The band gap of crystals that contain tin and the search for a match

There are 10 crystals that contain tin to choose from. We want one with a band gap of 3.432 eV, give or take 0.100 eV. Each candidate is calculated in turn with RPBE in GPAW. A separate method, PBE, was used earlier to relax the crystal structures.

We already know the mean atomic mass of all candidates. Here it is.

```
candidate	mean atomic mass (u)
BaSnO3 (cubic perovskite)	60.8
GeSnO4 (Cmmm)	42.6
Ba2MnSnO6 (P-3m1)	54.4
ZrSi2SnO8 (Cm)	32.8
Si3SnO8 (P3)	27.6
GeSn3C2 (P3m1)	75.5
Sn3Bi2 (P-3m1)	154.8
CuAu2Pt3Sn6 (P-3m1)	146.2
SiSn (CsCl type)	73.4
SiGeSn2O8 (Pm)	38.8
```

The choice follows a trend seen in earlier results for crystals that contain tin. In these crystals, the band gap mostly falls as the mean atomic mass rises. A higher mean atomic mass usually means a smaller band gap. First up is Ba2MnSnO6, with a band gap of 1.753 eV. That falls short. Next is Si3SnO8, whose mean atomic mass is lower at 27.6 u. The calculation yields 3.423 eV. This is the crystal the search was looking for.